Among 15 films that contain phosphorus, the workflow searches for one with an electron affinity of 3.99 eV within 0.06 eV. The electron affinity is obtained from WC calculations in SIESTA, one candidate at a time. The calculations start from structures that were relaxed earlier with PBE.

Previous calculations have determined the band gap of each candidate. These values are collected in the table below.

| candidate | crystal structure | film | band gap (eV) |
|---|---|---|---|
| GaBP2(11-20) | P3m1 | 7.1 Å | 0.949 |
| AlP(110) | zinc blende | 9.7 Å | 0.935 |
| AlGaInP3(010) | Cm | 8.0 Å | 1.372 |
| In5As2P3(100) | I-4m2 | 4.3 Å | 1.638 |
| GaAlP2(11-20) | R3m | 5.8 Å | 0.452 |
| Ga2AsP(11-20) | R3m | 8.0 Å | 1.174 |
| Bi4PClO4(010) | C2/m | 7.8 Å | 1.002 |
| AlGa2P3(11-20) | P3m1 | 5.8 Å | 0.466 |
| Al2Ga2AsP3(010) | Cm | 7.8 Å | 1.662 |
| Al2Ga3P5(11-20) | R3m | 3.9 Å | 2.017 |
| ZnGeAsP(11-20) | R3m | 4.0 Å | 1.128 |
| Al2In3As2P3(11-20) | R3m | 8.3 Å | 1.321 |
| In2SbP(11-20) | P3m1 | 4.4 Å | 1.671 |
| VPO4(100) | I-4 | 10.5 Å | 0.409 |
| In6Sb3AsP2(10-10) | P31m | 13.4 Å | 0.473 |

Earlier results for films that contain phosphorus show that those with a larger band gap mostly have a smaller electron affinity. The next candidate is chosen with this in mind.

The first crystal to be calculated is VPO4(100), and the result is 6.14 eV.

To bring the value down, the next candidate should have a larger band gap. The choice is Al2Ga3P5(11-20), at 2.017 eV, which gives 3.62 eV.

The last two results, joined by a straight line, meet the target at a band gap of about 1.781 eV. Of the remaining crystals, In2SbP(11-20) (1.671 eV) is closest. It gives 3.50 eV.

The value for In2SbP(11-20) went in the wrong direction, despite what the band gap suggested. The band gap alone does not fix the result, so the search carries on. To bring the value up, the next candidate should have a smaller band gap. The choice is AlGaInP3(010), at 1.372 eV, which gives 3.96 eV.

The search is complete after four runs, because this crystal matches the target within the tolerance.